## Effective hole mass of Sc2GeTe3Se (Imm2) as a function of biaxial strain in the (100) plane

For Sc2GeTe3Se (Imm2), the biaxial strain in the (100) plane is adjusted until the calculated effective hole mass lies within 0.007 mₑ of 0.281 mₑ. All runs use PBE in the unnamed plane-wave code. The set of permitted settings is restricted to 0, +1.5, +3 and +4.5 %.

Run 1: at 0 %, result 0.402 mₑ. An extreme setting was used first and gave a value above the target. The search is thus confined to the settings on the opposite side, of which +1.5 % is taken next. It yields 0.343 mₑ. A straight line through the last two runs reaches the target at about +3.1 %. The nearest available setting is +3 %, which gives 0.297 mₑ. Right direction, insufficient step. Next run at +4.5 %: 0.263 mₑ. Between the neighbouring settings +3 % and +4.5 % the result passes 0.281 mₑ, yet both results lie outside the tolerance. The best available setting is +3 %, giving 0.297 mₑ. A linear estimate puts the target at roughly +3.7 %.